Search over biaxial strain in the (0001) plane for a target volume per atom of TaGe2 (P6_222)

Task: find the biaxial strain in the (0001) plane at which TaGe2 (P6_222) has a volume per atom of 16.208 Å³ (tolerance 0.030 Å³). Calculations are run with PBEsol in VASP 6.6.1. The available settings are limited to 0, +0.75, +1.5 and +2.25 %.

Run 1, at +2.25 %: 16.424 Å³.

The value so far is too high. Since stretching a crystal usually gives it more volume, the next setting was taken on the side this indicates: +1.5 %, which gave 16.225 Å³.

This is within the tolerance, and the search ends.